Target: a mean nearest-neighbour distance of 1.62 Å, within 0.01 Å. Candidates: 11 crystals that contain silicon. Method: MS-B86bl in VASP 6.6.1, one candidate per run.

For guidance, the mean atomic mass of each candidate is given here.

```
candidate   structure  mean atomic mass (u)
ZnSiAsP    I2_12_12_1                    50
ZrSiS4       I4_1/amd                    41
PtSi4            Ccce                    61
NbW2Si6          C222                    70
ZnSiP2          I-42d                    39
FeSiGe         I4/mmm                    52
CaSiAs2         I-42d                    55
ZnSiAs2         I-42d                    61
PtSi2            Pnnm                    84
SiO2           C222_1                    20
TaSi             Pnma                   105
```

Within crystals that contain silicon, earlier results indicate that the mean nearest-neighbour distance is mostly larger where the mean atomic mass is higher. This guides which candidate comes next.

The first run, on FeSiGe, yields 2.37 Å. Above the target. Next is SiO2, whose mean atomic mass is lower at 20 u, giving 1.62 Å. That matches the target of 1.62 Å, so this is the crystal sought. The search ends after two runs.